Density of SiGe (R-3m) as a function of strain along [11-20] under uniaxial stress

We search for the strain along [11-20] under uniaxial stress that brings the density of SiGe (R-3m) to 3.848 g/cm³ within 0.004 g/cm³, using PBEsol in VASP. We can run calculations only at -2, -1, 0, +1 and +2 %.

The first run, at 0 %, gives 3.893 g/cm³. The current result is too high, and stretching a crystal usually lowers its density. The search therefore tries +1 % next and obtains 3.870 g/cm³. From the last two runs, a linear estimate gives about +2.0 %. The closest setting is +2 %, and it gives 3.849 g/cm³. The result lies within the tolerance, which ends the search after three runs.